Picking a crystal from crystals of three elements by its formation energy

This page records a search among 11 crystals of three elements for a formation energy of 0.267 eV/atom (tolerance 0.050 eV/atom). Calculations were done one by one with LDA in SIESTA 5.4.2. Known mean atomic mass of the candidates:

| candidate | mean atomic mass (u) |
|---|---|
| GaIn6P7 (R3) | 69.7 |
| AgAuSn2 (Imm2) | 135.6 |
| PbSb2Te4 (I-4m2) | 137.3 |
| SrGa2Au3 (P6/mmm) | 136.3 |
| Ag3Pd3Sn2 (Pm) | 110.0 |
| VPO4 (Cmmm) | 24.3 |
| Mg2TeS (I-42d) | 52.1 |
| PtIrGe2 (Pmn2_1) | 133.1 |
| Mo6PbS8 (R-3) | 69.3 |
| Re4Te7Se (P3m1) | 143.1 |
| Na3InSe2 (Pmmm) | 57.0 |

Earlier results for crystals of three elements show that those with a higher mean atomic mass mostly have a higher formation energy. I used this to guide the choice. First candidate: Mo6PbS8, with −0.926 eV/atom. Below the target, so I went to a higher mean atomic mass. PbSb2Te4 (137.3 u) gives −0.045 eV/atom. That is too low, so next is a crystal with a higher mean atomic mass: Re4Te7Se, with 143.1 u. It gives 0.298 eV/atom. This is the crystal I was looking for, so the search ends here.